Controlling the volume per atom of NbN (NiAs type) with the pressure

Our aim is a volume per atom of 10.73 Å³ for NbN (NiAs type), within 0.02 Å³, by choosing the pressure. We find the right setting through revPBE calculations done with SIESTA. For this question, results are available only for 0, 4, 8 and 12 GPa.

A first run at 0 GPa gives a value of 10.88 Å³. We know that pressure lowers the volume per atom. With the current value too high, this points to 8 GPa as the next setting, and the run there gives 10.61 Å³. If we draw a straight line through the last two results, it meets the target near 4.4 GPa. We therefore run at 4 GPa, the closest available setting, and obtain 10.74 Å³. That lies close enough to the target of 10.73 Å³, and the search is complete after three runs.